Target: a band gap of 1.23 eV, within 0.06 eV, among 12 crystals that contain gallium. Candidates are computed one by one using PBEsol in Quantum ESPRESSO. The table lists the formation energy of each candidate, taken from earlier calculations.

| candidate | structure | formation energy (eV/atom) |
|---|---|---|
| Al3Ga2InP2N4 | Cm | -0.508 |
| GaInSbP | Pmc2_1 | -0.169 |
| GaSb | wurtzite | -0.112 |
| Sc2AlGaInN5 | C2/m | -1.065 |
| Sc3Al3Ga2N8 | Pm | -1.339 |
| Cs4NbGaCl12 | R-3m | -1.682 |
| Cs4TaGaCl12 | R-3m | -1.712 |
| YAl2Ga4InN8 | Pm | -0.778 |
| Sc6Al3Ga2InN12 | P-1 | -1.329 |
| Ga2Sb3P5 | R3m | 0.065 |
| Cs4VGaCl12 | R-3m | -1.582 |
| GaInBiAs | Pmm2 | -0.037 |

Following earlier results for crystals that contain gallium, in which a higher formation energy mostly came with a smaller band gap, the choice is made accordingly. For GaSb, the first candidate, the result is 0.00 eV. Below the target, hence Sc6Al3Ga2InN12 next, whose formation energy of -1.329 eV/atom is lower. Result: 1.21 eV. That is within tolerance. This crystal is the one looked for, and the search ends.